# Picking a candidate from crystals of space group P6_3mc with a given band gap

We have 8 crystals of space group P6_3mc and want the one whose band gap is 2.30 eV, give or take 0.05 eV. Each candidate is calculated separately with r2SCAN+D3(BJ) in GPAW. The crystal structures were relaxed beforehand with r2SCAN, not with the method used for these values. For each candidate the mean atomic mass is already available:

| candidate | mean atomic mass (u) |
|---|---|
| Na6ZnSe4 | 47.2 |
| CaHClO | 23.1 |
| SiC | 20.0 |
| CdHClO | 41.2 |
| Li6ZnS4 | 21.4 |
| Na6ZnS4 | 30.1 |
| K6ZnS4 | 38.9 |
| Zn3SeS2 | 56.5 |

What helps in picking candidates is that, for crystals of space group P6_3mc, earlier results mostly pair a higher mean atomic mass with a smaller band gap. For CaHClO, the first one tried, the band gap is 6.12 eV. To bring the value down, the next candidate needs a higher mean atomic mass. That is Na6ZnSe4, with 47.2 u, which gives 2.30 eV. So this crystal is the one, found after two runs.